Which of 14 films that contain aluminium has an ionisation energy of 3.9 eV, within 0.1 eV? To answer this, revPBE calculations are run in SIESTA on one candidate after another. All structures entering these calculations had previously been relaxed with PBE.

Earlier calculations give the band gap for each candidate, as shown in the following table.

```
candidate          crystal structure    film  band gap (eV)
BaAl2Si2(010)                   Pnma   8.5 Å           0.47
CaAl2SiPb(11-20)                P3m1   4.3 Å           0.75
Al2GaAs3(100)                  I-4m2   8.1 Å           1.20
Al2Ga3P5(11-20)                  R3m   3.9 Å           2.12
AlGa2Sb2As(11-20)               P3m1   4.3 Å           1.47
Sc2AlN3(001)                    Immm  13.9 Å           0.72
AlGaIn2Sb4(11-20)                R3m   6.8 Å           0.29
Al2O3(0001)                     R-3c   4.4 Å           3.49
Al4SbAsP2(11-20)                 R3m   8.1 Å           0.95
NbAlO4(100)                     C2/m  17.5 Å           3.14
Al4InSb5(11-20)                  R3m   4.5 Å           1.48
ScAlMgO4(11-20)                  R3m   6.5 Å           3.88
LiAlO2(11-20)                   R-3m   7.1 Å           3.39
Al3GaPN3(11-20)                 P3m1   5.0 Å           1.25
```

The choice was guided by a trend seen in earlier results for films that contain aluminium, namely that a larger band gap mostly comes with a higher ionisation energy.

As a starting point, Al2Ga3P5(11-20) is calculated, giving an ionisation energy of 5.6 eV.

As this is above the target, the next candidate is BaAl2Si2(010), whose band gap of 0.47 eV is smaller. Its calculation yields 3.3 eV.

By a linear estimate from the last two runs, the target lies at a band gap of about 0.90 eV. The calculation for the nearest remaining candidate, Al4SbAsP2(11-20) with 0.95 eV, gives 4.9 eV.

The last two results define a straight line that reaches the target at a band gap of about 0.65 eV. Of the candidates not yet calculated, Sc2AlN3(001) (0.72 eV) is closest, and its result is 2.8 eV.

A linear estimate from the two most recent results places the target near a band gap of 0.84 eV. Among the crystals left, CaAl2SiPb(11-20), with 0.75 eV, is closest and yields 3.9 eV.

The result agrees with the target of 3.9 eV within the tolerance, and the search among the crystals ends here.